Using G0W0@PBE in VASP 6.6.1, I search for the strain along [110] under uniaxial stress that gives WO3 (P4/nmm) a band gap of 0.827 eV, with a tolerance of 0.020 eV. The crystal structures used here had been relaxed beforehand with PBEsol. Calculations can be run at 0, +1, +2 and +3 %, but not at values in between or beyond these.

At 0 %, the first calculation yields 1.119 eV. Because the first run, at the end of the range, gave a value that was too high, I could only move in one direction. I chose +1 % and obtained 1.115 eV. The direction was right, but the step fell short, so the next run is at +3 %. It yields 0.818 eV. That is within the tolerance, so the search stops here.